# Finding the biaxial strain in the (0001) plane that sets the band gap of Al2O3 (R-3c)

We look for the biaxial strain in the (0001) plane that brings the band gap of Al2O3 (R-3c) to 6.31 eV. A deviation of 0.02 eV is allowed. The method is PBEsol, in GPAW 26.7.0. The available settings are -2.25, -1.5, -0.75 and 0 %, and no others.

We begin at 0 % and get 5.91 eV. The first value was too low, and it came from an end setting. Only one direction is open. The next run uses −0.75 % and gives 6.07 eV. Right direction, not far enough. We continue to −1.5 % and get 6.19 eV. A linear estimate from the last two runs gives about −2.25 %. The closest setting we can use is −2.25 %. The result is 6.30 eV. This meets the target 6.31 eV. No further runs are needed.